The search described here concerns the biaxial strain in its plane at which the band gap of Hf2Pt2Se3S5 (single layer) attains 0.950 eV, allowing a deviation of 0.020 eV. It relies on calculations with AM05, run in Quantum ESPRESSO. The crystal structures used in these calculations had previously been relaxed with PBEsol. Results can be obtained at 0, +0.75, +1.5 and +3 %, and at no other settings.

The starting point is +3 %, which gives 1.233 eV. A result above the target at the outermost setting leaves only one direction open for the search. The calculation proceeds to +1.5 %, which gives 1.076 eV. The last two runs, joined by a straight line, indicate the target at roughly +0.30 %. The closest setting that can be used is 0 %, where the result is 0.898 eV. A straight line through the last two runs reaches the target at about +0.44 %. The nearest available setting is +0.75 %, which gives 0.995 eV. The target of 0.950 eV is bracketed by the results for 0 % and +0.75 %, which are neighbours among the available settings, and neither is within the tolerance. The setting +0.75 % comes nearest, with 0.995 eV, and a straight-line interpolation suggests that the target corresponds to about +0.40 %.